Search among crystals of space group Pm-3m for a specified Debye temperature

Among 12 crystals of space group Pm-3m, one is sought whose Debye temperature equals 541.00 K to within 20.00 K. Calculations with PBE in Quantum ESPRESSO are made for a single candidate at a time.

Each candidate's mean atomic mass is known beforehand and is given in the table below.

```
candidate  mean atomic mass (u)
Y3TiN4                    46.33
Sn3PbTe4                 134.22
BaSr3F8                   46.01
Li4Br3Cl                  37.87
CdPb3F8                   73.83
SnPb3Te4                 156.34
NaLi3H4                    5.98
Hf3CrN4                   80.44
HfTa3C4                   96.17
La3AlGe                  103.27
Ge                        72.63
Hf3NbN4                   85.55
```

Earlier results for crystals of space group Pm-3m show that those with a higher mean atomic mass mostly have a lower Debye temperature, and this guides the choice of candidates.

1. Starting with Hf3NbN4 gives a Debye temperature of 509.72 K.
2. With the value below the target, a candidate with a lower mean atomic mass is needed, and Hf3CrN4 (80.44 u) gives 539.32 K.

This meets the target of 541.00 K to within tolerance, and the search among the crystals ends.